## Al2GaN3 (P3m1) and strain along [0001] under uniaxial stress: a step-by-step search for a wanted band gap

The task is to find the strain along [0001] under uniaxial stress at which Al2GaN3 (P3m1) has a band gap of 3.47 eV, give or take 0.02 eV. We use r2SCAN+D3(BJ) in GPAW and try one setting after another. The geometry of each crystal was taken from a previous relaxation, which used PBEsol as its method. Only 0, +1, +2 and +3 % are available as settings for the runs, and any answer must be chosen from among them.

At 0 %, the starting point of the search, the result is 3.68 eV. Since the first run sat at the edge of the available settings and its value was too high, all remaining candidates lie on one side. Of these, +1 % comes next, and it gives 3.58 eV. Using a straight line through the last two points, we estimate that the target lies at about +2.1 %. The run at +2 %, the nearest available setting, yields 3.47 eV. This is close enough to 3.47 eV to count as a match, so no further runs are needed. In total we made three runs.